At which biaxial strain in the (0001) plane does the density of TaNbC2 (P-6m2) reach 11.20 g/cm³, within 0.02 g/cm³? To answer this I ran calculations with LDA in VASP. Runs are possible only at the following settings: -2.4, -1.6, -0.8 and 0 %.

The starting point was 0 %, where the result was 11.06 g/cm³.
It is known that stretching a crystal usually lowers its density. As the value was too low, the next run used -1.6 %, and the result was 11.35 g/cm³.
The last two runs, joined by a straight line, suggest about -0.77 %. At -0.8 %, the nearest setting available, the result was 11.21 g/cm³.
With this result the target is met within the tolerance, after three runs.

The following table summarises each run in turn, from first to last.

```
strain (%)  density (g/cm³)
0                     11.06
-1.6                  11.35
-0.8                  11.21
```